This search concerns 11 crystals of space group I-42d, of which one with a minimum direct gap within 0.1 eV of 4.7 eV is to be found. Each candidate is evaluated separately in GPAW 26.7.0 with GLLB-SC. Prior to these calculations, the structures had been relaxed using r2SCAN. Known values of the mean atomic mass for all candidates are given in the following table.

```
candidate  mean atomic mass (u)
NaGaTe2                      87
LiGaTe2                      83
KGaSe2                       67
GaAlN2                       31
InAgSe2                      95
CdSnP2                       73
AlAgSe2                      73
GaAgTe2                     108
Mg2TeSe                      64
SiSe2                        62
GaCuS2                       49
```

Earlier results for crystals of space group I-42d show that those with a higher mean atomic mass mostly have a smaller minimum direct gap. This is used to guide the choice of candidates.

Starting with CdSnP2, a value of 1.1 eV was obtained. As the last result is too low, GaAlN2, with a lower mean atomic mass (31 u), was calculated next and gave 4.6 eV. This crystal reproduces 4.7 eV within the tolerance and is therefore the one that was looked for.